To find where the maximum atomic spin moment of MnRuO4 (Pmmm) comes to 2.44 μB, within 0.01 μB, we vary the biaxial strain in the (001) plane and calculate each setting with PBEsol in VASP. We can compute the crystal only at -3, -2, -1 and 0 %.

At 0 %, the calculation returns 2.52 μB.

No setting lies past the first one, and that first run gives a value that is too high. The search therefore turns to the remaining side and tries -2 %, which produces 2.44 μB.

This one is within the tolerance, and the search finishes.